Starting from 12 crystals that contain potassium, candidates were calculated one by one with PBE in the unnamed plane-wave code to find one with a maximum zone-centre phonon frequency without LO shift of 1767.2 cm⁻¹, within 30.0 cm⁻¹. Values of the mean nearest-neighbour distance were available from earlier calculations for all candidates. They are collected in the table below.

<table>
<tr><th>candidate</th><th>structure</th><th>mean nearest-neighbour distance (Å)</th></tr>
<tr><td>RbKCd2O3</td><td>R-3m</td><td>2.428</td></tr>
<tr><td>K2TaNbO6</td><td>P4/mmm</td><td>2.178</td></tr>
<tr><td>K2NaAlAs2</td><td>Ibam</td><td>2.891</td></tr>
<tr><td>KNb2AlO6</td><td>P4/mmm</td><td>2.177</td></tr>
<tr><td>K2SnPbCl6</td><td>P4/mmm</td><td>3.030</td></tr>
<tr><td>K2PtC2</td><td>P-3m1</td><td>2.127</td></tr>
<tr><td>RbKCl2</td><td>P4/mmm</td><td>3.277</td></tr>
<tr><td>KTaS3</td><td>R3c</td><td>2.484</td></tr>
<tr><td>KIn9Co2</td><td>P6/mmm</td><td>2.821</td></tr>
<tr><td>K2In2IBr2Cl</td><td>P4mm</td><td>3.266</td></tr>
<tr><td>K2SnPbBr6</td><td>P4/mmm</td><td>3.182</td></tr>
<tr><td>KSn2BiO6</td><td>Fm-3m</td><td>2.216</td></tr>
</table>

Earlier results for crystals that contain potassium showed that those with a larger mean nearest-neighbour distance mostly had a lower maximum zone-centre phonon frequency without LO shift. This guided the choice of candidates. The search began with KTaS3, whose maximum zone-centre phonon frequency without LO shift came out as 470.3 cm⁻¹. The value fell short of the target, so the search moved to a smaller mean nearest-neighbour distance, taking K2PtC2 (2.127 Å). It gave 1781.8 cm⁻¹. This crystal met the target of 1767.2 cm⁻¹ and was therefore the one sought.